At which biaxial strain in the (010) plane does the band gap of PdSe2O5 (C2/c) come to 0.82 eV, within 0.01 eV? I tried to answer this with rev-vdW-DF2 calculations in VASP. Only the following settings could be computed: -3, -2, -1 and 0 %.

My first run, at -3 %, gives 0.67 eV.

Because I had started at an extreme setting and fallen short, there was only one direction left to go. I moved to -1 % and obtained 0.77 eV.

A straight line through the last two runs reaches the target at about 0.0 %. The nearest setting available is 0 %, and it gives 0.82 eV.

At 0 %, the result of 0.82 eV is close enough to 0.82 eV. It took three runs.